## Tuning the uniaxial stress of Al2Ru (Fddd) by strain along [010] under uniaxial stress

For Al2Ru (Fddd), the uniaxial stress should reach −4.98 GPa, give or take 0.50 GPa. The setting varied is the strain along [010] under uniaxial stress, and each run uses LDA in the unnamed plane-wave code. Runs are available only at the following settings: -1.5, -0.75, +0.75 and +1.5 %.

Starting at +1.5 %, the calculation gives 4.47 GPa. The value so far is too high. Since more stretching needs more tensile stress, the next setting to try is +0.75 %, and it gives 2.31 GPa. The last two runs, joined by a straight line, give an estimate of about −1.78 %. The next run therefore goes to −1.5 %, the nearest available setting, giving −5.10 GPa. That is within the tolerance of the target, so the search ends after three runs in total.